**Searching crystals that contain antimony for a wanted Young's modulus**

The goal is a Young's modulus of 40.06 GPa, within 4.00 GPa. There are 13 crystals that contain antimony to choose from, and each is calculated with PBEsol in the unnamed plane-wave code only when needed. For each candidate, the mean nearest-neighbour distance was obtained in earlier calculations. The values are collected here.

```
candidate      structure  mean nearest-neighbour distance (Å)
Al4SbAsP2             Cm                                2.414
AlGa3SbP3           Pmm2                                2.393
Al3In3Sb2As3P       P31m                                2.510
TaAl2SbO8             Cm                                1.862
Sc2PdPtSb2         P-4m2                                2.722
Al6Sb3As2P            Pm                                2.485
Ga2InSb3           I-4m2                                2.685
In6Sb3AsP2          Pmm2                                2.675
Al2Ga4SbAs5           Pm                                2.464
Ba2Sb             I4/mmm                                3.518
Sr2MgSb2          Cmc2_1                                3.029
InAlSb2            I-42d                                2.705
GaIn2SbAs2         I-4m2                                2.600
```

To pick the next candidate, we use a trend seen in earlier results for crystals that contain antimony: a larger mean nearest-neighbour distance mostly comes with a lower Young's modulus.

As a first candidate, In6Sb3AsP2 gives 61.64 GPa.

The result is too high, so the search moves to a larger mean nearest-neighbour distance. For Sc2PdPtSb2, with 2.722 Å, the value is 142.43 GPa.

Against the rule of thumb, Sc2PdPtSb2 takes the result further from the target. Clearly mean nearest-neighbour distance is not the only factor, and the search continues. With the value above the target, Ba2Sb is chosen for its larger mean nearest-neighbour distance of 3.518 Å. It yields 39.33 GPa.

That is within the tolerance, so this crystal is the answer, found after three runs.